**GeTe (R3m): finding the pressure that gives a chosen density**

The target is a density of 6.0 g/cm³ for GeTe (R3m), to within 0.1 g/cm³. Runs with r2SCAN in GPAW 26.7.0 at different values of the pressure are used to locate it. The calculations are restricted to the following settings: 0, 1, 2, 3 and 4 GPa.

Starting at 3 GPa, we obtain 6.5 g/cm³. Because pressure raises the density, a result that is too high tells us which side of the range to try next. We therefore choose 1 GPa and obtain 6.2 g/cm³. Based on a linear estimate through the last two runs, the target should lie at about -0.3 GPa. At 0 GPa, the nearest available setting, the result is 6.0 g/cm³. The search is therefore complete after three runs.

For reference, every run from the preceding steps is collected here in chronological order.

```json
[
  {"pressure (GPa)": 3, "density (g/cm³)": 6.5},
  {"pressure (GPa)": 1, "density (g/cm³)": 6.2},
  {"pressure (GPa)": 0, "density (g/cm³)": 6.0}
]
```